Question: which number of layers gives MoTeSe (P-3m1) a band gap of 0.984 eV, to within 0.050 eV? Runs with GPAW 26.7.0 at the LDA level settle it. All crystal structures had been relaxed with PBE+D3(BJ) before these calculations. We can run at 1, 2, 3 and 5 layers and at no other setting.

First result: 0.340 eV, at 5 layers. Since the first run was already at an end of the range and came out too low, all remaining settings lie on one side. 3 layers is next and gives 0.398 eV. Still short of the target after the last step, we go further to 1 layer, which yields 1.343 eV. The results at 1 layer and 3 layers enclose the target. At 2 layers, between them, we get 1.002 eV. The result is within tolerance, which ends the search after four runs.